For Ta3Si2Ge4 (C222), the volume per atom depends on the strain along [001] under uniaxial stress. The aim is a volume per atom of 15.172 Å³, within 0.020 Å³. We calculate it with PET-MAD-S 1.6 in UPET 0.3.1. Calculations are available only at the following settings: -2, -1, 0, +1 and +2 %.

The first setting is -1 %. It gives 15.257 Å³. The current value is too high. We recall that stretching a crystal usually gives it more volume. This points to -2 % as the next setting, and the calculation gives 15.174 Å³. This lies within the tolerance of the target, so the search ends.